For BaCu4As2 (R-3m), we look for the biaxial strain in the (0001) plane at which the density comes to 7.069 g/cm³ within 0.020 g/cm³. All runs use PET-OMat-S and are done in UPET. Runs can be done at -1.6, -0.8, 0, +0.8 and +1.6 %, but not at any setting in between or beyond.

A first calculation at +0.8 % yields 6.989 g/cm³. The value we have is too low, and we know that stretching a crystal usually lowers its density. That points us to -0.8 %. This run gives 7.144 g/cm³. A linear estimate from the last two runs points to about -0.03 %. We use 0 %, the nearest setting we can run, and obtain 7.065 g/cm³. That falls close enough to 7.069 g/cm³, and the search is done.